Tuning the strain normal to the plane of Al2CdSnO6 (P-3m1) by adjusting the biaxial strain in the (0001) plane

The target is a strain normal to the plane of 4.6 % for Al2CdSnO6 (P-3m1), to within 0.5 %. Runs with rev-vdW-DF2 in VASP at different values of the biaxial strain in the (0001) plane are used to locate it. Only the settings -2, -1, +1 and +2 % were available for the runs.

Starting at -1 %, we obtain 2.5 %.
Because a crystal that is stretched in a plane usually gets thinner across it, a result that is too low tells us which side of the range to try next. We therefore choose -2 % and obtain 4.5 %.
The result is close enough to the target of 4.6 %, and the search stops after two runs.